Which of 13 crystals of space group Cmcm has a volume per atom of 11.0 Å³, within 0.6 Å³? The volume per atom is calculated with r2SCAN in VASP for one candidate at a time.

For all candidates, the mean atomic mass is known beforehand. It is listed below.

```
candidate  mean atomic mass (u)
LaPt                        167
CoHSe2                       54
Cu3Ag3Pt                    101
Ag2Se                        98
SrPtS2O                      73
Ta2NbC3                      82
Ca2AuP                       77
VGa                          60
CaSn2O5                      45
TaVO5                        45
CsLuCdSe3                   110
HfAl2O5                      39
CrPO4                        24
```

The choice of candidates rests on earlier results for crystals of space group Cmcm: in these, a higher mean atomic mass usually comes with a larger volume per atom. The calculation for the first candidate, CrPO4, yields 10.3 Å³. This is too low, so a crystal with a higher mean atomic mass comes next: HfAl2O5, with a mean atomic mass of 39 u. It gives 11.0 Å³. The value matches 11.0 Å³ within the tolerance, so this is the crystal sought.